## Selection of crystals with the Heusler structure by maximum instantaneous d-shell moment

Calculations with PBEsol+DMFT in w2dynamics 1.1.5 on the bands of Quantum ESPRESSO 7.5 are used to search 13 crystals with the Heusler structure for a maximum instantaneous d-shell moment of 2.699 μB, within 0.080 μB. One candidate is calculated at a time. The geometries were taken from an earlier relaxation with r2SCAN. The calculations assume a paramagnet at 600 K. Earlier calculations provide the maximum lasting d-shell moment for each candidate. These values are given in the following table.

| candidate | max. lasting moment of a d shell (μB) |
|---|---|
| TiTaRu2 | 0.113 |
| LiCo2Ge | 0.144 |
| AlGaRh2 | 0.044 |
| Al2NiCu | 0.000 |
| MnCo2Sb | 3.603 |
| TiTaW2 | 0.141 |
| ZnFeCo2 | 2.477 |
| VMn2Ga | 1.678 |
| FeCo2Pb | 2.680 |
| GaFeCo2 | 2.602 |
| TaCuRu2 | 0.147 |
| NbCo2Pt | 0.723 |
| MnAlFe2 | 2.798 |

For crystals with the Heusler structure, earlier results indicate that the maximum instantaneous d-shell moment is mostly larger where the maximum lasting d-shell moment is larger. This trend is used to select the next candidate.

The first candidate is TiTaRu2, whose maximum instantaneous d-shell moment comes out as 1.569 μB. To raise the result, the next crystal has a larger maximum lasting d-shell moment: VMn2Ga, at 1.678 μB. Its calculation gives 2.607 μB. With the result too low, a candidate with a larger maximum lasting d-shell moment is selected, namely ZnFeCo2 at 2.477 μB. It yields 2.702 μB. The crystal sought has thus been found after three runs.